### Which of the crystals that contain oxygen has the wanted volume per atom

Which of 8 crystals that contain oxygen has a volume per atom of 20.1 Å³, within 0.4 Å³? We calculated the volume per atom one candidate at a time with WC in SIESTA. Below, each candidate is shown with its known mean atomic mass.

| candidate | mean atomic mass (u) |
|---|---|
| MgZn2O3 (I-4m2) | 33.8 |
| La6TiVO12 (P-62m) | 56.2 |
| SnO2 (P6_222) | 50.2 |
| AlGaO3 (C2/m) | 28.9 |
| Mg2TiSiO6 (Cm) | 22.1 |
| BaTi2PbO6 (P4/mmm) | 53.6 |
| Nb3N2O3 (Cmc2_1) | 44.3 |
| NaNbO2 (P6_3/mmc) | 37.0 |

For crystals that contain oxygen, earlier results show a larger volume per atom mostly where the mean atomic mass is higher, so this trend guides the search. Starting with NaNbO2, we obtain 11.1 Å³. As this falls short of the target, we moved to BaTi2PbO6, a crystal with a higher mean atomic mass (53.6 u), which gives 12.3 Å³. Since the result is too low, we chose La6TiVO12, whose mean atomic mass is higher at 56.2 u, and obtained 20.1 Å³. The target, 20.1 Å³, is thus matched within the tolerance, and the search ends with this crystal after three runs.